Which of 9 crystals of space group C222 has a density of 6.3 g/cm³, within 0.1 g/cm³? The density is calculated with AM05 in VASP, one candidate at a time. The mean atomic mass of every candidate is already known and is listed below.

```
candidate,mean atomic mass (u)
Zn3Te2S,81
Ti2VGe6,65
Ti2NbGe6,69
Ti2TaGe6,79
LaScTa2O8,56
ZrTiV2Si8,39
Ge2CO6,28
Ti2TaAl6,49
W2MoSi6,70
```

Among crystals of space group C222, a higher mean atomic mass mostly goes with a higher density, according to earlier results. We use this to choose the next candidate.

The search starts with Ti2TaAl6, which gives 4.9 g/cm³. To bring the value up, we pick a crystal whose mean atomic mass is higher: Ti2VGe6, at 65 u. The result is 7.1 g/cm³. A linear estimate based on the last two results points to a mean atomic mass of about 59 u. We take LaScTa2O8, whose mean atomic mass of 56 u is closest among those left, and get 6.3 g/cm³. The search is therefore complete after three runs, and this crystal is the answer.